**Search among crystals that contain sodium for a given shear modulus**

The task is to find, among 13 crystals that contain sodium, one whose shear modulus is 21.41 GPa within 3.00 GPa. Calculations use SevenNet-0 in SevenNet 0.13.0, one crystal at a time.

For each candidate, the formation energy from earlier calculations is as follows.

```
candidate,structure,formation energy (eV/atom)
NaCuHg,P-6m2,0.056
Na8GeSnO6,P1,-1.450
Na2LiAlF6,Fm-3m,-3.125
NaLiTa2O6,Pmm2,-2.678
Na3Li4AgS4,P-43m,-1.025
NaMnFeAs2,Cmme,-0.272
NaLiI6O16,P-4,-0.643
Na5CuSb2,R-3m,-0.353
NaBiSeS,Pmn2_1,-0.615
NaCoCuS2,P3m1,-0.490
Na2TaNbO6,P4/mmm,-2.547
Na2ZnSnO4,C2/m,-1.664
NaPd4Sb2,R-3m,-0.460
```

Among crystals that contain sodium, a higher formation energy has mostly gone with a lower shear modulus in earlier results, and the choice follows this.

The first candidate is Na2TaNbO6. Its shear modulus comes out at 97.06 GPa. That is too high, so a crystal with a higher formation energy is next: NaMnFeAs2, at −0.272 eV/atom. It gives 13.40 GPa. The last two results, on a straight line, call for a formation energy near −0.490 eV/atom. NaCoCuS2 comes closest with −0.490 eV/atom and gives 21.01 GPa. This crystal is the one looked for, found after three runs.